Target: volume per atom of Nb5C2N3 (Immm) equal to 11.335 Å³ (tolerance 0.030 Å³). Varied: biaxial strain in the (001) plane. Method: PBE, VASP 6.6.1. Calculations are available only at -2.4, -1.2, 0, +1.2 and +2.4 %.

The search starts at 0 %, which gives 11.002 Å³. Value so far: too low. Physically, stretching a crystal usually gives it more volume. The search therefore moves to +2.4 %, with the result 11.318 Å³. With 11.318 Å³ at +2.4 %, the target of 11.335 Å³ is met after two runs.